The question: at which pressure does the density of RbVCrO6 (Imma) reach 4.243 g/cm³, within 0.009 g/cm³? We answer it with LDA calculations in the unnamed code. The available settings are 0, 2, 4 and 6 GPa. No other values can be run.

At 0 GPa, the first run gives 4.182 g/cm³.

The current result is too low. We know that pressure raises the density. So we move to 2 GPa. The result there is 4.242 g/cm³.

So 2 GPa is the answer. It gives 4.242 g/cm³, which meets the target of 4.243 g/cm³.